# Exercise: searching single layers that contain chlorine for a wanted electron affinity

Exercise: which of 12 single layers that contain chlorine has an electron affinity of 3.19 eV, within 0.10 eV? The electron affinity is calculated with HSE06@PBE in GPAW, one candidate at a time. The structures used here come from an earlier relaxation with r2SCAN. From earlier calculations, each candidate has a known band gap. The table gives them.

```
candidate	band gap (eV)
Mg3SiPb2Cl18	2.90
Zn3SiPb2Cl18	2.76
BiCl3	4.29
BiClO	3.74
NbS2Cl2	2.64
Cd3SiPb2Cl18	2.71
ZnPbCl6	3.02
ZnCl2	6.10
ZnSiCl6	5.34
HgCl2	3.82
Hg3SiPb2Cl18	2.51
CdCl2	5.29
```

Earlier results for single layers that contain chlorine show that those with a larger band gap mostly have a smaller electron affinity. We use this to choose the next candidate. First we calculate HgCl2. This gives 4.83 eV. Too high. We move to a larger band gap and choose CdCl2 (5.29 eV). This gives 3.66 eV. A linear estimate from the last two results gives a band gap of about 5.88 eV. Among the crystals left, ZnCl2 is nearest, at 6.10 eV. There we get 2.77 eV. The last two results define a straight line. On it, the target falls at a band gap of about 5.72 eV. ZnSiCl6 comes closest, with 5.34 eV, and gives 3.22 eV. The search ends here, since this crystal is the one we looked for.